## Matching a target maximum zone-centre phonon frequency without LO shift among crystals that contain germanium

The question was which of 10 crystals that contain germanium had a maximum zone-centre phonon frequency without LO shift of 2023.6 cm⁻¹, within 20.0 cm⁻¹. The maximum zone-centre phonon frequency without LO shift was calculated for one candidate at a time with PET-OMAD-S in UPET. The volume per atom of each candidate, known from earlier calculations, was as follows.

```
candidate  structure  volume per atom (Å³)
Ge3Te2S        P-3m1                 23.36
Ti3TaGe2        I4mm                 15.80
Si5Ge           P3m1                 20.41
MgGeC2N4        C2/m                 12.04
W3Si5Ge         Fmm2                 13.63
VGaGeC           R3m                 15.14
NbGeO4         I-4m2                 12.23
GeSn4C          P3m1                 25.68
GeSn3          P-4m2                 31.65
ZnGeSb2        I-42d                 28.10
```

In earlier results for crystals that contain germanium, those with a larger volume per atom tended to have a lower maximum zone-centre phonon frequency without LO shift. Candidates were chosen with this in mind. The first candidate was Si5Ge, whose maximum zone-centre phonon frequency without LO shift came out as 494.7 cm⁻¹. The value lay below the target, so MgGeC2N4, with a smaller volume per atom (12.04 Å³), followed. It gave 2021.0 cm⁻¹. As this crystal met the target of 2023.6 cm⁻¹, it was taken as the result of the search.